**The mean nearest-neighbour distance of WMoN (R3m) as a function of pressure**

In this example, runs with r2SCAN in VASP are made at different settings of pressure until the mean nearest-neighbour distance of WMoN (R3m) lies within 0.0005 Å of 2.1485 Å. The admissible settings are 0, 1.5, 3, 4.5 and 6 GPa, and no values between them are computed.

At 0 GPa, the starting point, the result is 2.1580 Å. The current value is too high, and pressure usually brings the atoms closer together. Accordingly, 1.5 GPa is chosen next. It gives 2.1553 Å. The last step went in the right direction but not far enough. The next run is at 3 GPa, further on, and gives 2.1525 Å. A linear estimate gives about 5.1 GPa. The next run uses the nearest available setting, 4.5 GPa, and yields 2.1499 Å. The last two results, joined by a straight line, meet the target at about 5.3 GPa. At 6 GPa, the available setting closest to this, the result is 2.1472 Å. Thus no setting qualifies. The target of 2.1485 Å is bracketed by 4.5 GPa and 6 GPa, adjacent in the list of settings, and both fall outside the tolerance. Closest: 6 GPa, with 2.1472 Å. Linear interpolation between the two results: about 5.3 GPa.

The table that follows summarizes every run above, ordered as performed.

| pressure (GPa) | mean nearest-neighbour distance (Å) |
|---|---|
| 0 | 2.1580 |
| 1.5 | 2.1553 |
| 3 | 2.1525 |
| 4.5 | 2.1499 |
| 6 | 2.1472 |